# Finding the biaxial strain in the (001) plane that gives Sr2SnO4 (I4/mmm) the wanted band gap

At which biaxial strain in the (001) plane does the band gap of Sr2SnO4 (I4/mmm) come to 2.36 eV, within 0.02 eV? Calculations with LDA (VWN) in FLEUR answer this. Structures were not relaxed with the method used here but earlier, with PBE. The settings that can be run are -1.5, -0.75, 0, +0.75 and +1.5 %, and nothing in between.

We start at 0 % and obtain 2.43 eV. Next, to find out which way to move from a value that is too high, we run at +0.75 %: 2.36 eV. With this, the result is within the tolerance and we stop after two runs.